We want the band gap of SrCeO3 (P3m1) at 1.702 eV, within 0.005 eV, and need the biaxial strain in the (0001) plane that gets us there. Method: PBE, program: ABINIT 10.8.3. The available settings are limited to 0, +0.8, +1.6 and +2.4 %, and the answer must be sought among these.

First run at 0 %: 1.810 eV. Since the first run already used an extreme setting and its value was too high, the search can only move one way. +1.6 % is next and gives 1.738 eV. From a straight line through the two latest results, the target should be near +2.40 %. At +2.4 %, the closest option, the result is 1.702 eV. That matches 1.702 eV within the tolerance. Search finished.